Target: minimum direct gap of SiGe (wurtzite) equal to 1.1 eV ± 0.1 eV, varying the thickness of a hydrogen-capped film with (10-10) faces. Method: PBE, run in VASP. The atomic positions and cell shapes come from an earlier relaxation with PBEsol. Runs can be performed at 6.8, 10.2, 13.6 and 16.9 Å, and at no other setting.

The first run, at 10.2 Å, gives 0.8 eV.

Too low. With one point the direction is undetermined, so the next run is at 6.8 Å: 1.1 eV. With this result the target of 1.1 eV is reached within the tolerance, and the search stops.